For HfO2 (P4_2/nmc), a change in volume per atom of -6.073 % is wanted, within 0.400 %. The pressure that gives it is found from MACE-MPA-0+D3(BJ) calculations in MACE. Calculations can be carried out at 5, 10, 15 and 20 GPa, and at no other settings.

The search is started at 5 GPa. The result is -2.565 %.
Too high a value was returned by the first run. That run had been made at an extreme setting. For this reason the remaining candidates all lie on one side, and 10 GPa is taken next. The result is -4.788 %.
The last two runs are joined by a straight line. It meets the target at about 12.9 GPa. At 15 GPa, the nearest setting, -6.908 % is found.
No setting meets the tolerance. The target of -6.073 % lies between the results of 10 GPa and 15 GPa, which are neighbours among the available settings. Neither result is close enough. The nearest is obtained with 15 GPa, at -6.908 %. A straight line between the two results reaches the target at about 13.0 GPa.